Screening crystals of space group P4/mmm that contain gold by maximum zone-centre phonon frequency without LO shift

Candidates: 10 crystals of space group P4/mmm that contain gold. Target maximum zone-centre phonon frequency without LO shift: 234 cm⁻¹, within 3 cm⁻¹. Method: PBEsol in GPAW 26.7.0, one candidate at a time. Earlier calculations supply the volume per atom for each candidate. The table below gives them.

```
candidate  volume per atom (Å³)
Mn2AuIr                   14.31
Ga2FeAu                   14.13
AgAu2N                    19.29
MnZn2Au                   14.13
InAuAs2                   20.28
LiAuCl2                   17.69
CuAu                      14.44
InAuSn2                   23.49
TiCu2Au                   14.15
AuPt                      16.12
```

The choice is guided by earlier results for crystals of space group P4/mmm that contain gold. There, a larger volume per atom usually means a lower maximum zone-centre phonon frequency without LO shift.

1. The search starts with CuAu. The result is 202 cm⁻¹.
2. That is too low. The next candidate has a smaller volume per atom: Ga2FeAu, at 14.13 Å³. It gives 236 cm⁻¹.

The result for Ga2FeAu is 236 cm⁻¹, which meets the target. The search is done.